At what share of Sn replaced by Ge does the lattice parameter a of Sn2Bi2O7 (Fd-3m) come to 10.299 Å, within 0.020 Å? Calculations with PBE in VASP 6.6.1 answer this. The available settings are limited to 0, 25, 50, 75 and 100 %.

The first run, at 50 %, gives 10.521 Å.

Since the value is too high and one run shows no direction, we add a run at 75 %. It comes out at 10.405 Å.

From a straight line through the previous two runs, the estimate is about 98 %. The next run is at 100 %, as near to it as we can get, giving 10.290 Å.

The result falls within the tolerance, so the search is finished after three runs.